**Screening crystals of two elements for a target minimum direct gap**

Goal: find which of 10 crystals of two elements has a minimum direct gap of 7.826 eV, within 0.300 eV. The minimum direct gap is calculated for one candidate at a time with PBEsol+D3(BJ) in VASP 6.6.1. These calculations use structures previously relaxed with HSE06+D3. Each candidate is listed with its mean atomic mass, which is already known.

| candidate | structure | mean atomic mass (u) |
|---|---|---|
| SiF4 | C2/c | 21 |
| CS2 | Pnma | 25 |
| SnF4 | C2/c | 39 |
| PbF4 | C2/c | 57 |
| Te2C | Pnma | 89 |
| SnS2 | R-3m | 61 |
| Sb2S3 | Pnma | 68 |
| GeF4 | C2/c | 30 |
| InSe | P6_3/mmc | 97 |
| CF4 | C2/c | 18 |

Among crystals of two elements, a higher mean atomic mass has mostly gone with a smaller minimum direct gap in earlier results, so that guides which candidate to try.

Starting with Te2C: 1.220 eV. Since the value is too low, GeF4 is tried next for its lower mean atomic mass of 30 u. It gives 5.850 eV. That is below the target, so the next candidate should have a lower mean atomic mass: CF4, whose mean atomic mass is 18 u. It gives 9.427 eV. The value lies above the target. A higher mean atomic mass is called for, and CS2, at 25 u, gives 3.296 eV. A linear estimate from the last two results points to a mean atomic mass near 20 u. The closest remaining candidate is SiF4, at 21 u, which gives 7.902 eV. Found after five runs: this crystal is within the tolerance of the target value.